Among 9 crystals of space group P3m1, I looked for one with a band gap of 1.0 eV within 0.1 eV, calculating the band gap with PBE+D3 in SIESTA 5.4.2 for one candidate at a time. Before these calculations, I had relaxed all structures with PBE. The table below gives the known mean atomic mass of every candidate.

```
candidate	mean atomic mass (u)
Zn5CdO6	45
AlB5N6	14
InBSbP	70
Mg3Zn3Cd2O8	39
AlCuNCl	35
Al2InN3	35
AlGa3Sb2As2	79
GaInAsP	73
Al2AsP	40
```

Within crystals of space group P3m1, earlier calculations show that the band gap mostly moves against the mean atomic mass, such that a higher mean atomic mass means a smaller band gap. The search followed this trend.

I started the search with GaInAsP, whose band gap came out as 0.2 eV.

The value falls short of the target. I therefore chose a candidate with a lower mean atomic mass, namely Zn5CdO6 (45 u), and obtained 0.3 eV.

The result lies below the target, which calls for a lower mean atomic mass. I took AlCuNCl, at 35 u, and its calculation gave 2.0 eV.

A straight line through the last two results puts the target at a mean atomic mass of about 41 u. Of the remaining candidates, Al2AsP comes closest, at 40 u, and it gave 1.8 eV.

The search did not yield a crystal with the target value of 1.0 eV. From the trend in my results and the rule I followed, the mean atomic mass of such a crystal should lie between 40 u and 45 u, but no candidate that I have not yet computed falls there. The closest was Zn5CdO6, with 0.3 eV.